### Finding the pressure that gives FeCo2Ge (Heusler) the mean nearest-neighbour distance we want

For FeCo2Ge (Heusler), we look for the pressure that brings the mean nearest-neighbour distance to 2.440 Å, within 0.003 Å. Each run uses CHGNet 0.3.0 in the chgnet package. Here the calculations cover 0, 2.5, 5, 7.5 and 10 GPa and no other settings.

We start at 0 GPa and get 2.481 Å. Right now we are too high. Here the physics helps: pressure usually brings the atoms closer together. That points us to 2.5 GPa, which gives 2.472 Å. A straight line through the last two runs hits the target at about 11.4 GPa. The nearest setting we can use is 10 GPa, and it gives 2.434 Å. Since 2.5 GPa and 10 GPa bracket the target, we go to 7.5 GPa, between the two, and get 2.449 Å. We end up stuck between 7.5 GPa and 10 GPa. They are neighbours, and 2.440 Å lies between their results, yet neither is within the tolerance. 10 GPa comes closest with 2.434 Å. A straight line between the two puts the target at roughly 9.0 GPa.